Among 12 crystals of space group I4/mmm that contain oxygen, I looked for one with a bulk modulus of 112 GPa to within 4 GPa, running MACE-MPA-0 in MACE on one candidate after the other.

The formation energy of each candidate is already known from earlier calculations:

```
candidate      formation energy (eV/atom)
Sc2CuO4                           -2.6644
Sr8Sb4H2O                         -1.2348
Sr2Mg3As2O2                       -1.7284
BaSrTaInO6                        -2.7570
Gd2AsO2                           -2.7221
Ba4HfTi2SnO12                     -3.0672
Sr3Al2O6                          -3.0385
Ca4ZnO5                           -2.7321
Sr4Ti2TaNbO12                     -3.1591
Ba4ZnCu2HgO8                      -1.8133
BaO2                              -2.0362
Bi2TeO2                           -1.0385
```

In earlier results for crystals of space group I4/mmm that contain oxygen, the formation energy and the bulk modulus mostly move in opposite directions. A higher formation energy therefore points to a lower bulk modulus, and that guides the choice. Starting with Sr2Mg3As2O2, the calculated bulk modulus is 68 GPa. Since the value falls short, a candidate with a lower formation energy comes next. That is Gd2AsO2 (-2.7221 eV/atom), which gives 85 GPa. The last result lies below the target. Going to a lower formation energy, the choice is Ba4HfTi2SnO12 with -3.0672 eV/atom, giving 153 GPa. A straight line through the last two results puts the target at a formation energy of about -2.8591 eV/atom. Of the remaining candidates, BaSrTaInO6 comes closest with -2.7570 eV/atom, and it gives 142 GPa. Too high. The next candidate is Ca4ZnO5, whose formation energy is higher at -2.7321 eV/atom, and it gives 111 GPa. This is close enough to 112 GPa, and the search ends here after five runs.